Target: a formation energy of −0.819 eV/atom, within 0.050 eV/atom. Candidates: 12 crystals that contain silver. Method: PBEsol in Quantum ESPRESSO 7.5, one calculation at a time. Known beforehand: the mean atomic mass of every candidate.

| candidate | structure | mean atomic mass (u) |
|---|---|---|
| Ag3IrN | Pm-3m | 106.0 |
| MnCoAgGe | F-43m | 73.6 |
| AlGa3Ag4S8 | C2 | 57.8 |
| LiAg3 | I4/mmm | 82.6 |
| Ga2In5Ag3Au2 | Cm | 119.3 |
| Al3Cu2AgO6 | C2/m | 34.3 |
| Sc2TiAgN4 | P-6m2 | 37.7 |
| AlCo2Ag | Heusler | 63.2 |
| AlAgPtRh | Pmmm | 108.2 |
| In6AgHg | P-6m2 | 124.7 |
| In2CuAgCl8 | P-4 | 57.1 |
| Ag3BO3 | R32 | 54.6 |

For crystals that contain silver, a higher mean atomic mass mostly goes with a higher formation energy. We use this to pick the next candidate. Start with In6AgHg. Result: 0.037 eV/atom. Too high. Next comes a crystal with a lower mean atomic mass, LiAg3 (82.6 u). Result: −0.138 eV/atom. Since the result is too high, the next candidate has a lower mean atomic mass. This is Ag3BO3, with 54.6 u. Its result: −0.847 eV/atom. Ag3BO3 gives −0.847 eV/atom. This meets the target of −0.819 eV/atom. The search took three runs.